Our task is to find, among 9 crystals that contain barium, a crystal whose volume per atom is 28.038 Å³, within 0.600 Å³. We use PBEsol in Quantum ESPRESSO 7.5 and calculate one candidate after another.

For every candidate, the mean atomic mass is known in advance:

| candidate | structure | mean atomic mass (u) |
|---|---|---|
| BaCuAgO2 | C2/c | 68.1 |
| BaMg2Sb2 | I4/mmm | 85.9 |
| Ba2SnPbO6 | Fm-3m | 69.7 |
| BaSrTi2O6 | P4/mmm | 41.7 |
| BaRh2P2 | I4/mmm | 81.0 |
| Ba2ScBiO6 | Fm-3m | 62.5 |
| BaSrPb2S6 | I-42m | 83.2 |
| Ba4Hf2TiSnO12 | I4/mmm | 63.2 |
| Ba6NaLiN2 | P-6m2 | 88.2 |

Earlier results for crystals that contain barium show that those with a higher mean atomic mass mostly have a larger volume per atom. We use this to guide our choice. First we calculate Ba2SnPbO6 and get a volume per atom of 14.872 Å³. That is too low, so next we try a crystal with a higher mean atomic mass: BaMg2Sb2, whose mean atomic mass is 85.9 u. It gives 29.796 Å³. A linear estimate based on the last two results points to a mean atomic mass of about 84.0 u. We pick BaSrPb2S6, whose mean atomic mass of 83.2 u is nearest among the remaining crystals, and get 27.796 Å³. This crystal matches the target of 28.038 Å³, so we are done after three runs.